Calculations with r2SCAN+D3(BJ) in VASP 6.6.1 are used to determine the share of Bi replaced by Sb at which the lattice parameter b of Bi6Te3Se4S2 (P-1) equals 7.0993 Å, within a tolerance of 0.0030 Å. Only the settings 0, 33.3, 50, 83.3 and 100 % can be used in the calculations.

The first run, at 50 %, gives 7.1784 Å. This lies above the target. A second run at 0 % is needed to establish the direction, and it gives 7.2882 Å. A linear estimate from the last two runs places the target near 86 %. We therefore run at 83.3 %, the closest setting available, and obtain 7.0995 Å. With this value the target of 7.0993 Å is met within the tolerance, and the search is finished.